## Target mean nearest-neighbour distance of Cu (fcc): scan over biaxial strain in the (001) plane

We searched for the biaxial strain in the (001) plane that brought the mean nearest-neighbour distance of Cu (fcc) to 2.4846 Å, within 0.0030 Å, using vdW-DF-cx calculations in SIESTA 5.4.2. Runs were limited to -2.4, -1.6, -0.8 and 0 %, and the answer was sought among these settings only.

Starting at 0 %, the calculation returned 2.5250 Å.

So far the value had been too high. It is established that stretching a crystal usually moves its atoms apart, so −0.8 % was chosen for the next run, and it gave 2.5047 Å.

From the last two runs, a linear estimate placed the target near −1.59 %. We used the closest available setting, −1.6 %, and obtained 2.4845 Å.

The value fell within the tolerance around the target of 2.4846 Å, which ended the search.